Finding the thickness of a film with (110) faces that gives BP (zinc blende) its wanted ionisation energy

The task: find the thickness of a film with (110) faces that gives BP (zinc blende) an ionisation energy of 5.973 eV, within 0.010 eV. We use r2SCAN+D4 in the unnamed plane-wave code. The available runs use 6.4, 8, 9.6 and 11.3 Å, and nothing lies in between.

The search begins at 11.3 Å, which gives 5.736 eV. The search starts at the end of the available range, but the value there is too low. As a result, every remaining candidate lies on one side, and 9.6 Å comes next. It yields 5.770 eV. We continue in the same direction to 8 Å, since the last step did not go far enough. The result is 5.875 eV. The direction is right, the step too small. At 6.4 Å, further along, we obtain 5.973 eV. The result falls within the tolerance, which completes the search.